Problem: at which share of Cu replaced by Au does the Debye temperature of YCu (CsCl type) reach 300.91 K, within 4.00 K? We answer this with calculations using PBEsol in VASP. Runs are possible only at the settings 0, 33.3, 66.7 and 100 %.

Step 1: run at 66.7 %. The value is 233.39 K.

The value falls short of the target. We do not yet know the direction of change, so a second run is made at 0 %. The result is 303.53 K. The result agrees with the target 300.91 K within the tolerance. We stop after two runs.